**A target formation energy among crystals of space group P-3m1 that contain carbon**

The task is to find, among 13 crystals of space group P-3m1 that contain carbon, a crystal whose formation energy is 0.4169 eV/atom to within 0.0600 eV/atom. Candidates are computed one by one with PBEsol in GPAW 26.7.0.

From earlier calculations, the candidates have these values of mean nearest-neighbour distance:

| candidate | mean nearest-neighbour distance (Å) |
|---|---|
| Cs2PtC2 | 2.2118 |
| ZrTa5C6 | 2.2288 |
| Cs4CuRhC4 | 2.2117 |
| Cs4AuRhC4 | 2.2271 |
| ZrHf2C2N | 2.2782 |
| Cs4AgRhC4 | 2.2301 |
| Nb6CN2 | 2.1564 |
| Ta3Nb3C2S4 | 2.3761 |
| Ti3Al2W3C4 | 2.2154 |
| Hf2TaC2N | 2.2531 |
| Rb4PdPtC4 | 2.1520 |
| Ti4Al2CN | 2.2665 |
| InAgB2C2 | 1.9953 |

Earlier results for crystals of space group P-3m1 that contain carbon show that those with a larger mean nearest-neighbour distance mostly have a lower formation energy. This guides the choice of the next candidate.

The search begins with Cs4CuRhC4, which gives 0.2049 eV/atom. That is too low, so next we take a crystal with a smaller mean nearest-neighbour distance: Nb6CN2, whose mean nearest-neighbour distance is 2.1564 Å. It gives −0.8428 eV/atom. This is a step in the wrong direction: Nb6CN2 departs from the target despite the rule of thumb. So the mean nearest-neighbour distance does not decide everything, and we carry on. To bring the value up, we pick InAgB2C2, whose mean nearest-neighbour distance of 1.9953 Å is smaller. This yields 0.3844 eV/atom. That matches 0.4169 eV/atom within the tolerance, so this crystal is the one sought, found after three runs.